For Na3VAs2Cl2 (Fmm2), we look for the pressure that gives an effective hole mass of 0.404 mₑ, to within 0.004 mₑ. Each run is a PBE calculation in VASP. The choice is restricted to 0, 0.5, 1 and 2 GPa, since these are the only settings at which a run can be made.

The first run, at 0 GPa, gives 0.908 mₑ. Starting at an end of the range gave a value that was too high. That leaves a single direction to search in, and the next choice is 0.5 GPa. It yields 0.417 mₑ. Since we are closer but not yet there, the next run goes further, to 2 GPa. It gives 0.386 mₑ. Drawing a straight line through the last two results, we expect the target at roughly 1.13 GPa. We run at 1 GPa, the closest available setting, and obtain 0.406 mₑ. This result lies within the tolerance, which completes the search.

For reference, every run from the steps above is collected in the following table, in the order in which it was made.

```
pressure (GPa)	hole mass (mₑ)
0	0.908
0.5	0.417
2	0.386
1	0.406
```